Tuning PbTiO3 (P4mm) to a chosen Poisson's ratio by varying the strain along [001] under uniaxial stress

Our aim is a Poisson's ratio of 0.2596 for PbTiO3 (P4mm), within 0.0002. The setting to vary is the strain along [001] under uniaxial stress, and each run is a PBEsol calculation in Quantum ESPRESSO 7.5. Runs can be done at -4.5, -3, -1.5 and 0 %, but not at any setting in between or beyond.

At 0 %, the first result is 0.2591. Starting at one end of the range gave a value below what we want. From here the search can only go one way, so we try -3 %. The result is 0.2644.

The runs at -3 % and 0 % fall on either side of the target. A run at -1.5 %, in between, gives 0.2596. That falls close enough to 0.2596, and the search is done.